### Search among tin-doped crystals that contain oxygen for a target maximum gap near the Fermi level

This memo sets out a search among 13 tin-doped crystals that contain oxygen for a maximum gap near the Fermi level of 3.5 eV within 0.1 eV, calculating one candidate at a time with PBEsol in the unnamed plane-wave code.

Values of distance to the site's neighbours from earlier calculations are available for all candidates and are given here.

```
candidate  crystal structure                      defect  mean distance to neighbours (Å)
LiTa2AgO6                 R3  Sn-doped, cell of 40 atoms                            2.060
Ba2SiO4                 Pnma  Sn-doped, cell of 28 atoms                            1.946
LaTaO4                Cmc2_1  Sn-doped, cell of 24 atoms                            2.054
Zn3GaInO6                R3m  Sn-doped, cell of 44 atoms                            2.121
LaGaO3                  R-3c  Sn-doped, cell of 40 atoms                            2.104
ZnO              zinc blende  Sn-doped, cell of 32 atoms                            2.153
Ba3Nb2O8                R-3m  Sn-doped, cell of 26 atoms                            1.953
MgZn3O4                   Cm  Sn-doped, cell of 48 atoms                            2.180
HfTi3O8                 Immm  Sn-doped, cell of 36 atoms                            2.058
TaGa2SbO8               Cmmm  Sn-doped, cell of 48 atoms                            2.056
ScTaPb2O6               Pmm2  Sn-doped, cell of 40 atoms                            2.550
Al2GaInO6                 R3  Sn-doped, cell of 40 atoms                            2.086
Y2O3                    C2/m  Sn-doped, cell of 30 atoms                            2.438
```

Earlier results for tin-doped crystals that contain oxygen show that those with a larger distance to the site's neighbours mostly have a smaller maximum gap near the Fermi level. This guides the choice of candidates.

The first candidate is Sn-doped TaGa2SbO8, with a maximum gap near the Fermi level of 1.5 eV. Next comes Sn-doped Ba2SiO4, chosen for its smaller distance to the site's neighbours of 1.946 Å because the last result was too low, and it yields 3.5 eV. That matches the target of 3.5 eV, so this is the crystal being looked for.